The task is to find a crystal with a mean nearest-neighbour distance of 1.95 Å, within 0.03 Å, among 13 crystals that contain titanium. Calculations run one by one with r2SCAN in the unnamed code. Known mean atomic mass of each candidate:

```
candidate	structure	mean atomic mass (u)
Hf2TiVO8	Cm	49
YbTiWO6	P4mm	56
Ti2NbVO8	Immm	31
Ti2InB	P6_3/mmc	55
TiMoC2	P4/mmm	42
Ti3C2	R-3m	34
La2Ti3AuSi4	P-4m2	73
TiW2	Cmmm	139
TiO	WC type	32
TiTa2VC2	P3m1	81
TiNi	Cmcm	53
TiHgPt2	Heusler	160
Zr2HfTiO8	Immm	45
```

The search relies on earlier results for crystals that contain titanium. In these, the mean nearest-neighbour distance is mostly larger where the mean atomic mass is higher.

Hf2TiVO8 is calculated first. It gives 1.89 Å. The value is too low, so the search moves to a higher mean atomic mass. YbTiWO6 has 56 u, and its result is 1.95 Å. This is the crystal the search was for. The search ends.